The goal is a density of 7.36 g/cm³ for GeBiSbSe4 (I-4m2), within 0.04 g/cm³. We vary the pressure and calculate each setting with PBEsol in GPAW. We can run the calculations only at 0, 2, 4 and 8 GPa.

At 4 GPa, the first calculation yields 6.99 g/cm³. The current value is too low. Physics tells us that pressure raises the density. On that basis we pick 8 GPa next and get 7.34 g/cm³. With this result inside the tolerance, the search is complete.